This search goes through 11 crystals of three elements to find one whose volume per atom is 17.79 Å³, within 0.80 Å³. Candidates are run one at a time with PBE in VASP 6.6.1. The following table gives the known mean atomic mass of each candidate.

| candidate | structure | mean atomic mass (u) |
|---|---|---|
| Ge3Sn5Pb2 | Cm | 122.58 |
| MgCdSe2 | P3m1 | 73.66 |
| Cu4SnN4 | P-43m | 47.66 |
| Al4P3N | Amm2 | 26.86 |
| Ta3Nb5N8 | Imm2 | 69.96 |
| ErFeGe | Pmc2_1 | 98.58 |
| Li2AgP | Cmcm | 38.18 |
| InAuSe | P4/mmm | 130.25 |
| TiWN2 | P-6m2 | 64.93 |
| Mn2Tl5Ge5 | Cmcm | 124.58 |
| Co3NiB2 | Fmm2 | 42.85 |

Among crystals of three elements, a higher mean atomic mass has mostly gone with a larger volume per atom in earlier results, and the search uses this to choose the next candidate. Our first calculation, for MgCdSe2, gives a volume per atom of 28.35 Å³. That is too high, so the next candidate has a lower mean atomic mass: Al4P3N, with 26.86 u. It gives 17.87 Å³. That settles it after two runs: this crystal is the one we were looking for.